The aim is to identify which of 15 crystals that contain germanium has a density of 5.93 g/cm³ within 0.20 g/cm³. Candidates are calculated one after another with PET-MAD-S 1.6 in UPET 0.3.1. The following table gives the known mean atomic mass of every candidate.

```
candidate	structure	mean atomic mass (u)
MoSiGe	Fdd2	65.55
Si12Ge3Sn	Cm	42.10
GeSeS	I2_12_12_1	61.22
Cu3Ge	Cu3Au type	65.82
HfTiSi3Ge	C2	63.87
K2Au2GeSe4	Fddd	95.63
Cs2GeSnBr2Cl4	I4/mmm	75.88
Cu4GeSnTe6	Cm	100.93
Si6GeC	Cm	31.64
Si3GeSn2N8	Pm	36.17
SiGeO4	P-42_1m	27.45
Ge7SnC4	Cm	56.26
Ge4TeS3	Pm-3m	64.29
Ti4Si3Ge	Pmmm	43.54
Si5GeN8	R-3m	23.22
```

Earlier results for crystals that contain germanium show that those with a higher mean atomic mass mostly have a higher density. This is used to guide the choice of candidates. A first calculation is made for K2Au2GeSe4, yielding 5.57 g/cm³. A higher mean atomic mass is sought in the next candidate because the last result lies below the target. This leads to Cu4GeSnTe6, with 100.93 u, which gives 6.03 g/cm³. This crystal is therefore accepted as the one looked for, and the search is concluded.